To find the biaxial strain in the (100) plane at which GaCuS2 (I-42d) attains a band gap of 0.751 eV, within 0.006 eV, we performed a series of PBEsol calculations with GPAW. Since runs are possible only at -1.2, 0, +1.2 and +2.4 %, the answer is restricted to these values.

Starting at 0 %, we obtain 0.710 eV. As this falls short of the target and the direction of the dependence was not yet known, we made a second run at -1.2 % and obtained 0.748 eV. The result is thus within the tolerance, and the search concluded after two runs in total.